For CuWO4 (P-1), the biaxial strain in the (001) plane giving a density of 7.804 g/cm³ within 0.010 g/cm³ is sought by calculation (PBEsol, VASP 6.6.1). Available settings for the runs: -1.2, 0, +1.2 and +2.4 %. No other values can be run.

Initial setting -1.2 %. Result: 7.897 g/cm³. The value is too high. Stretching a crystal usually lowers its density, so the search moves to +1.2 %, which gives 7.714 g/cm³. The last two runs, joined by a straight line, put the target near 0.0 %. At 0 %, the nearest setting, the result is 7.807 g/cm³. That meets the target 7.804 g/cm³ within tolerance. Search stopped after three runs.

Runs, in chronological order:

| strain (%) | density (g/cm³) |
|---|---|
| -1.2 | 7.897 |
| 1.2 | 7.714 |
| 0 | 7.807 |